Target: a formation energy of −2.915 eV/atom, within 0.100 eV/atom, among 16 crystals that contain niobium. Each candidate is calculated in turn with PBEsol in VASP 6.6.1. The candidates and their mean nearest-neighbour distance, taken from earlier calculations:

```
candidate            mean nearest-neighbour distance (Å)
TaNbSi4 (Amm2)                                      2.51
TaNbO5 (Cm)                                         1.88
NbAl3 (I4/mmm)                                      2.70
Nb2MnB2 (P4/mbm)                                    2.15
TiTaNb2 (P4mm)                                      2.81
BaNbAl2O6 (I-42m)                                   2.01
TaNbO4F2 (P4/mmm)                                   1.95
Nb2GaInO8 (P2)                                      1.93
Hf3Nb5N8 (Fmm2)                                     2.20
TiNbCu (P4/nmm)                                     2.66
HfNbSi (P3m1)                                       2.56
Zr2HfNbO8 (P2/m)                                    2.16
TiNbW2C4 (Pmm2)                                     2.18
NbVWSi6 (Fmm2)                                      2.59
Zr2Nb2MoC5 (R-3m)                                   2.25
NbCu2 (cubic Laves)                                 2.56
```

Previous results for crystals that contain niobium indicate that a larger mean nearest-neighbour distance mostly comes with a higher formation energy. Candidates were chosen with this in mind.

For NbCu2, taken first, the formation energy is 0.108 eV/atom. Above target, so the next candidate has a smaller mean nearest-neighbour distance: TaNbO5 at 1.88 Å, giving −2.830 eV/atom. This crystal is the one sought, and the search ends.